Finding the strain along [11-20] under uniaxial stress that gives CdS (wurtzite) the wanted minimum direct gap

Question: which strain along [11-20] under uniaxial stress brings the minimum direct gap of CdS (wurtzite) to 1.188 eV, within 0.004 eV? We use WC calculations in SIESTA to find out. You can run the calculation at -2.4, -1.6, -0.8 and 0 %, but at no other setting.

At 0 %, the first run gives 1.273 eV. The result of the first run, at an end setting, is too high. This leaves settings on one side only. So −1.6 % is the next choice. It gives 1.220 eV. From the last two runs, a straight line points to about −2.57 %. We use −2.4 %, the nearest available setting. The result is 1.189 eV. This is within the tolerance, so the search ends.